This section describes a search among 14 crystals of space group P1 that contain sulfur for a band gap of 1.587 eV, within a tolerance of 0.070 eV. Each candidate was calculated in turn with PBE as implemented in VASP.

Below, the candidates are listed together with their mean nearest-neighbour distance from earlier calculations.

| candidate | mean nearest-neighbour distance (Å) |
|---|---|
| BaSrLi2B6S12 | 1.984 |
| Si2GeSn3S12 | 2.250 |
| Zn3Cd2HgS6 | 2.411 |
| GeSnSb4S8 | 2.455 |
| GaIn3Se2S4 | 2.528 |
| Ni4SbAsP2S4 | 2.269 |
| Ge2Se3S | 2.326 |
| Al2CuAgSe2S2 | 2.354 |
| Pb4TeS3 | 3.024 |
| SiGe3C2S2O2 | 1.873 |
| Hf2Sn2Te3Se4S | 2.566 |
| ZrHfTi2S8 | 2.454 |
| Ba4Sn3PbS8 | 2.768 |
| Mg2Zn2TeSeS2 | 2.453 |

Earlier results for crystals of space group P1 that contain sulfur show that those with a larger mean nearest-neighbour distance mostly have a smaller band gap. We use this to guide the choice of candidates. The first candidate is Ba4Sn3PbS8, whose band gap comes out as 1.480 eV. The result falls short of the target, which points to a crystal with a smaller mean nearest-neighbour distance. For Hf2Sn2Te3Se4S, with 2.566 Å, the value is 0.567 eV. With Hf2Sn2Te3Se4S, the result went the wrong way, which means the mean nearest-neighbour distance is not all that counts. We nevertheless continue the search. Since the result is too low, we moved to a smaller mean nearest-neighbour distance and calculated Si2GeSn3S12 (2.250 Å), obtaining 1.574 eV. The search is complete: this is the crystal being looked for.